**A target mean nearest-neighbour distance among crystals of two elements**

Calculations with PET-OMat-S in UPET are run on one candidate at a time to find which of 13 crystals of two elements has a mean nearest-neighbour distance of 2.686 Å, within 0.020 Å. Listed below is the mean atomic mass of each candidate, known beforehand.

| candidate | mean atomic mass (u) |
|---|---|
| Ag3Pd (Cu3Au type) | 107.51 |
| Ti3Si (Pmmn) | 42.92 |
| NbW (CsCl type) | 138.37 |
| Al7Ni (Fmmm) | 30.95 |
| ScTe (NiAs type) | 86.28 |
| BeO (wurtzite) | 12.51 |
| Ta2W3 (Fmmm) | 182.68 |
| In5Cu3 (Pm) | 95.59 |
| KPb2 (cubic Laves) | 151.17 |
| Zn8Cu5 (I-43m) | 64.67 |
| HfTa (Cmmm) | 179.72 |
| NbW (Cmmm) | 138.37 |
| RhIr (Pmmm) | 147.56 |

In crystals of two elements, as earlier results show, a larger mean nearest-neighbour distance mostly accompanies a higher mean atomic mass. The search uses this as a guide.

A first calculation, for Ag3Pd, gives 2.892 Å. That is too high. The next candidate has a lower mean atomic mass: ScTe (86.28 u), which gives 2.962 Å. Contrary to the rule of thumb, the result for ScTe moves away from the target, so the mean atomic mass is only a rough guide. The search continues. As the value is above the target, Ti3Si is chosen next for its lower mean atomic mass of 42.92 u. It yields 2.695 Å. Close enough to 2.686 Å, so this crystal is the one looked for.